Question: at which pressure does the mean nearest-neighbour distance of Ni3Cu3Sn2 (Pm) reach 2.566 Å, within 0.002 Å? Answered with PBE calculations in VASP. The available settings are 0, 3, 6 and 9 GPa, and no runs can be made at other values.

At 0 GPa the calculation gives 2.579 Å.

The last result is too high, and pressure usually brings the atoms closer together. The next run therefore uses 3 GPa and gives 2.565 Å. This meets the target within the tolerance, and no further runs are needed.